This search covers 9 crystals that contain iron. The target Fermi velocity is 2.4 ×10⁵ m/s, with a tolerance of 0.1 ×10⁵ m/s. One candidate at a time is calculated with LDA, using SIESTA 5.4.2. Before these calculations, the structures were relaxed with another method. That method was PBE. We know the mean atomic mass of each candidate in advance. The table shows these values.

```
candidate	mean atomic mass (u)
FeCoPd2 (Cmmm)	81.9
FeCoNi2 (Pmm2)	58.0
FeTe (NiAs type)	91.7
Fe2CoNi (Cm)	57.3
Fe2CoNi (Imm2)	57.3
FeRu (Cmmm)	78.5
FeHgPt2 (P4/mmm)	161.6
FeNiPt (P3m1)	103.2
TiFe2Mo (P4/mmm)	63.9
```

Within crystals that contain iron, crystals with a higher mean atomic mass mostly show a higher Fermi velocity. This comes from earlier results. It guides which candidate we try.

FeCoPd2 is the first candidate. It gives a Fermi velocity of 2.7 ×10⁵ m/s.

The value is too high. We therefore choose a crystal with a lower mean atomic mass. That crystal is TiFe2Mo, with 63.9 u. It gives 2.8 ×10⁵ m/s.

The result for TiFe2Mo is further from the target than before. This runs against the rule of thumb. Other factors besides the mean atomic mass play a part. The search continues. Since the result is too high, the next candidate has a lower mean atomic mass. It is Fe2CoNi (Cm), whose mean atomic mass is 57.3 u. The calculation gives 2.4 ×10⁵ m/s.

This crystal meets the target within the tolerance. No further candidates are needed.